### Minimum optical phonon frequency of Ti2BrN (P-6m2) as a function of biaxial strain in the (0001) plane

The aim is to find the biaxial strain in the (0001) plane at which the minimum optical phonon frequency of Ti2BrN (P-6m2) reaches 178 cm⁻¹, within 1 cm⁻¹. This is determined from PET-OMat-S calculations in UPET. The available settings are limited to -2, -1, 0, +1 and +2 %.

At 0 %, the first calculation gives 174 cm⁻¹. This is below the target, and one run does not show which direction raises it, so a second run is made at +2 %. It gives 161 cm⁻¹. From a straight line through the two latest points, the target lies at about −0.6 %. At −1 %, the nearest setting, the result is 177 cm⁻¹. The result lies close enough to the target of 178 cm⁻¹, so no further run is needed.

For reference, all runs are tabulated below in the order of execution.

| strain (%) | min. optical phonon at Γ (cm⁻¹) |
|---|---|
| 0 | 174 |
| 2 | 161 |
| −1 | 177 |